We want the biaxial strain in the (0001) plane at which AlIn6As2P5 (R3m) has a mean nearest-neighbour distance of 2.5773 Å. A deviation of up to 0.0020 Å is acceptable. The calculations use PET-OMat-S in UPET. Only the settings -1.5, 0, +1.5 and +3 % are open to us.

The search starts at 0 %, which gives 2.5610 Å. So far the value is too low. We know that stretching a crystal usually moves its atoms apart. The search therefore moves to +1.5 %. The result is 2.5703 Å. By a linear estimate, the target lies at about +2.6 %. The nearest setting available is +3 %, which yields 2.5779 Å. This meets the target within the tolerance. The search took three runs.